The biaxial strain in its plane at which InBiBr6 (single layer) attains a given mean nearest-neighbour distance

The question is at which biaxial strain in its plane the mean nearest-neighbour distance of InBiBr6 (single layer) reaches 2.7148 Å, within 0.0009 Å. Calculations with PBEsol in GPAW answer it. No settings other than 0, +1.2, +2.4 and +4.8 % were accessible to the calculations.

At +2.4 %, the first run yields 2.7189 Å. It is known that stretching a crystal usually moves its atoms apart. As the current value is too high, the next run uses 0 % and gives 2.7113 Å.

A straight line through the last two runs reaches the target at about +1.1 %. The nearest available setting, +1.2 %, gives 2.7148 Å. The result meets the target of 2.7148 Å within the tolerance, so the search stops here.